Which of the crystals that contain germanium has the wanted effective electron mass

From 10 crystals that contain germanium, find one with an effective electron mass of 0.34 mₑ, to within 0.04 mₑ. Candidates are calculated singly with LDA in GPAW. The crystal structures were relaxed beforehand with another method, PBEsol. The minimum direct gap of each candidate is known from earlier calculations:

| candidate | structure | minimum direct gap (eV) |
|---|---|---|
| SiGeS4 | I-4 | 2.450 |
| ZrSi2GeO8 | I-4m2 | 1.263 |
| SiGe4SnN8 | R3m | 1.971 |
| TiGeO4 | C2 | 4.157 |
| BaGeO3 | P6_3mc | 3.526 |
| SiGeO4 | F-43m | 4.240 |
| TiGe2O6 | C2 | 4.160 |
| HfGeO4 | Amm2 | 4.329 |
| SiGeSn2O8 | Pm | 1.448 |
| GeC3O8 | C2 | 4.143 |

Earlier results for crystals that contain germanium show that those with a larger minimum direct gap mostly have a larger effective electron mass. This guides the choice of the next candidate.

1. The search begins with HfGeO4, which gives 0.68 mₑ.
2. That is too high, so a crystal with a smaller minimum direct gap comes next: GeC3O8, with a minimum direct gap of 4.143 eV. It gives 0.90 mₑ.
3. Against the rule of thumb, GeC3O8 moved the value away from the target. The minimum direct gap alone does not decide, and the search goes on. To bring the value down, BaGeO3 is taken next, since its minimum direct gap is smaller (3.526 eV). The result is 0.35 mₑ.

That matches the target of 0.34 mₑ, and the search stops after three runs.